Our task is to find the biaxial strain in the (0001) plane for which the volume per atom of GeTe (R3m) comes to 26.869 Å³, allowing a deviation of 0.070 Å³. The calculations are done with WC in SIESTA 5.4.2. The available settings are -1.5, 0, +1.5 and +3 %. Any answer therefore has to be one of these values.

At 0 %, the starting point, the calculation yields 27.007 Å³.

The result so far is too high. Since stretching a crystal usually gives it more volume, the next setting should lie on the side that corrects this, so we ran -1.5 %, which gave 26.640 Å³.

The target of 26.869 Å³ falls between the results of the neighbouring settings -1.5 % and 0 %. Because neither result is within the tolerance and there is nothing in between to try, the search ends here. The closest result, 27.007 Å³, comes from 0 %. A straight-line estimate between the two gives about -0.6 %.